Among 12 crystals that contain zinc, one with a minimum direct gap of 3.67 eV within 0.10 eV is the goal. We compute the minimum direct gap candidate by candidate with PBE+D3 in CP2K. Before these calculations, the crystal structures had been relaxed with PBEsol.

The known mean atomic mass of the candidates is collected in the following table.

```
candidate	structure	mean atomic mass (u)
ZnSiO3	R32	28.29
MgZnCdO3	P3m1	41.68
MgZnO2	Cm	30.42
Zn4Si2GeSnN8	P1	38.82
MgZn2O3	Immm	33.84
MgZn4CdTe6	C2	96.99
MgZn4Te5	R3m	92.38
MgZnSi2N4	P2_1	25.24
CaZnCdO3	P3m1	44.31
Mg2ZnS3	P-3m1	35.03
MgZn3O4	Cm	35.56
MgZn5O6	P31m	37.27
```

The choice follows a trend from earlier results for crystals that contain zinc: those with a higher mean atomic mass mostly have a smaller minimum direct gap.

1. The search starts with MgZn4Te5, whose minimum direct gap comes out at 1.28 eV.
2. That is too low, so the next candidate has a lower mean atomic mass: Zn4Si2GeSnN8, at 38.82 u. It gives 2.06 eV.
3. Since the value is too low, the search moves to MgZnSi2N4, whose mean atomic mass is lower at 25.24 u. Its result is 4.14 eV.
4. A linear estimate calls for a mean atomic mass of about 28.31 u. The nearest candidate still untried is ZnSiO3, at 28.29 u, and its result is 3.65 eV.

With this result, the search has found the crystal it looks for.